**Locating a prescribed minimum direct gap within a set of crystals that contain arsenic**

Out of 12 crystals that contain arsenic, one is sought whose minimum direct gap equals 1.999 eV within 0.060 eV. The minimum direct gap is computed candidate by candidate with LAK in VASP 6.6.1. The atomic positions and cell shapes had been optimised with PBE in advance. For each candidate the mean atomic mass is known in advance, as listed below.

| candidate | mean atomic mass (u) |
|---|---|
| HgAs2O6 (P-31m) | 49.60 |
| Al2GaSbAs2 (Cm) | 65.88 |
| TaAsO4 (Cmmm) | 53.31 |
| Cu4SnAs10 (R3m) | 74.81 |
| FeSbAs (Pmn2_1) | 84.18 |
| Al6GaAs6N (Imm2) | 49.65 |
| AlInAsP (Pmm2) | 61.92 |
| Ga4In2As3P3 (P3m1) | 68.85 |
| Ga4SbAs2P (P-42m) | 72.68 |
| Al5Ga2As5P2 (R3m) | 50.78 |
| Cs5Sr2As3 (I4/mmm) | 106.46 |
| AlGaIn2As4 (Pm) | 78.25 |

Earlier results for crystals that contain arsenic show that the mean atomic mass and the minimum direct gap mostly move in opposite directions. This trend guides the choice of candidates.

Cs5Sr2As3 is calculated first. The result is 0.535 eV. This result is too low. A crystal with a lower mean atomic mass is taken next. This is Al2GaSbAs2, with a mean atomic mass of 65.88 u, and it gives 1.476 eV. The result is below the target. Moving to a lower mean atomic mass leads to Al5Ga2As5P2, whose mean atomic mass is 50.78 u. The calculation gives 1.991 eV. This crystal meets the target of 1.999 eV within the tolerance. Three runs were needed in total.